At what pressure does the band gap of ZrHfO4 (P4/mmm) come to 3.546 eV, within a tolerance of 0.005 eV? Calculations with PBE in CP2K 2026.2 are used to find out. Calculations for this entry are available only at 0, 2, 4 and 8 GPa.

At 0 GPa, the starting point, the calculation yields 3.455 eV. The opening run sat at the end of the available range and fell short of the target. Only one direction is left to try, so 2 GPa follows, with a result of 3.479 eV. By a linear estimate from the last two runs, the target should lie near 7.6 GPa. Using the closest available setting, 8 GPa, gives 3.547 eV. With this the result falls inside the tolerance, so no further runs are needed.

The following table gathers all of these runs in the order in which they were carried out.

| pressure (GPa) | band gap (eV) |
|---|---|
| 0 | 3.455 |
| 2 | 3.479 |
| 8 | 3.547 |